Setting the mean nearest-neighbour distance of LiHF2 (R-3m) through the biaxial strain in the (0001) plane

Take LiHF2 (R-3m). We change its biaxial strain in the (0001) plane until the mean nearest-neighbour distance is 1.379 Å, within 0.001 Å. The calculations are PBE, done in VASP 6.6.1. There are runs at -2, -1, 0, +1 and +2 %. Those are the only settings we can use.

The search begins at -1 %, which gives 1.369 Å. The value came out too low. What we know is that stretching a crystal usually moves its atoms apart. So +1 % is the sensible next step. It gives 1.376 Å.

Use the last two points for a linear estimate. That gives about +1.9 %. The available setting nearest to it is +2 %, with 1.379 Å. This meets the target 1.379 Å within the tolerance. No more runs are needed.

Below is the full list of runs. Each row is one run, in the order it was made.

```
strain (%)  mean nearest-neighbour distance (Å)
-1                                        1.369
1                                         1.376
2                                         1.379
```